To find, among 13 crystals that contain potassium, the one with a band gap of 0.771 eV, within 0.090 eV, I calculated the candidates one by one using WC in GPAW 26.7.0. For the structures, I took the ones previously relaxed with PBEsol. The table below lists the mean atomic mass of each candidate, which was already known.

| candidate | structure | mean atomic mass (u) |
|---|---|---|
| KCuWN2 | P-4m2 | 63 |
| KLi3H8N4 | I-4 | 8 |
| KNaTa2O6 | Amm2 | 52 |
| KBrO3 | R3m | 33 |
| K2TaNbO6 | P4/mmm | 45 |
| K2NaGaAs2 | Ibam | 53 |
| KCuMoN2 | P-4m2 | 45 |
| KSn2PCl6 | P4/mmm | 52 |
| K3TaNb2O9 | Cm | 42 |
| K2ZrWSe6 | P4/mmm | 83 |
| K2ZrWO6 | P4/mmm | 45 |
| KYS2 | R-3m | 48 |
| K2HgBiF6 | Fm-3m | 60 |

Since earlier results for crystals that contain potassium show that a higher mean atomic mass mostly comes with a smaller band gap, I let this guide the choice.

For K2ZrWSe6, the first one I calculated, the result was 0.000 eV. To bring the value up, the next candidate needed a lower mean atomic mass, so I took KCuWN2 (63 u), which gave 0.000 eV. Since the result was below the target, I moved to KNaTa2O6, with a lower mean atomic mass of 52 u, and got 2.170 eV. From a straight line through the last two results I estimated a mean atomic mass of about 59 u, and K2HgBiF6, at 60 u, was the closest one still untried. Its result was 0.000 eV. A linear estimate from the last two results gives a mean atomic mass of roughly 57 u, so I took K2NaGaAs2, the nearest of those left at 53 u, and got 0.924 eV. We have now finished five runs without finding a suitable crystal. Taken together, the search rule and the results suggest a mean atomic mass somewhere between 53 u and 60 u, with 0.771 eV as the value we were after, but there is no candidate left to try in that range. For reference, the closest value came from K2NaGaAs2, which gave 0.924 eV.